# The effective electron mass as a search criterion across crystals of space group P4/mmm

We search 15 crystals of space group P4/mmm for an effective electron mass of 0.50 mₑ. The tolerance is 0.02 mₑ. Candidates are calculated one after the other with PBE in GPAW. Known values of band gap from earlier calculations:

| candidate | band gap (eV) |
|---|---|
| KLaSn2O6 | 1.2 |
| RbKSn2I6 | 0.4 |
| Ca2InAgO4 | 1.3 |
| BaCaZr2O6 | 3.2 |
| CaSc2HfO6 | 1.7 |
| SrHfAl2O6 | 2.1 |
| Tl2SnPbI6 | 0.7 |
| In2ICl | 1.0 |
| BaZr2PbO6 | 3.3 |
| CsRbGe2Br6 | 0.7 |
| BaPbTe2 | 1.1 |
| SrMgCl4 | 3.1 |
| HfSnSO2 | 0.8 |
| SnPb3Te4 | 0.4 |
| Li2BrCl | 5.5 |

For crystals of space group P4/mmm, band gap and effective electron mass mostly rise together in earlier results. A larger band gap therefore suggests a larger effective electron mass.

For Tl2SnPbI6, the first candidate, the effective electron mass is 0.13 mₑ.

Since this is too low, a crystal with a larger band gap is taken next: SrMgCl4, with a band gap of 3.1 eV, which gives 0.42 mₑ.

A straight line through the last two results puts the target at a band gap of about 3.8 eV. Of the remaining candidates, BaZr2PbO6 comes nearest, at 3.3 eV. It gives 0.90 mₑ.

This is too high, so a crystal with a smaller band gap is next: BaCaZr2O6, with 3.2 eV. It gives 0.51 mₑ.

This crystal matches the target of 0.50 mₑ. No further candidates are needed.